### Screening crystals with the zinc-blende structure for a chosen value of mean nearest-neighbour distance

I want to find which of 13 crystals with the zinc-blende structure has a mean nearest-neighbour distance of 2.3125 Å, within 0.0300 Å. I calculate the mean nearest-neighbour distance one candidate at a time with SevenNet-l3i5+D3(BJ) in SevenNet 0.13.0. For each candidate the table gives the known mean atomic mass.

| candidate | mean atomic mass (u) |
|---|---|
| GaAs | 72.3 |
| AlAs | 51.0 |
| BAs | 42.9 |
| HfC | 95.3 |
| BeSe | 44.0 |
| AlN | 20.5 |
| CdS | 72.2 |
| CdSe | 95.7 |
| GaN | 41.9 |
| ZnS | 48.7 |
| CdO | 64.2 |
| BP | 20.9 |
| MgTe | 76.0 |

For crystals with the zinc-blende structure, earlier results suggest that the mean nearest-neighbour distance is mostly larger when the mean atomic mass is higher. I pick the next candidate with this in mind. My first calculation is for AlN. The result is 1.8933 Å. The value falls short, so the next candidate is AlAs, with the higher mean atomic mass of 51.0 u. I get 2.4551 Å. The last two results define a straight line that reaches the target at a mean atomic mass of about 43.3 u. Of the candidates not yet calculated, BAs (42.9 u) is closest, and its result is 2.0666 Å. Going by a straight line through the last two results, the target lies near a mean atomic mass of 48.0 u. The closest remaining candidate is ZnS, at 48.7 u, which gives 2.3310 Å. That matches the target of 2.3125 Å, so the search ends here after four runs.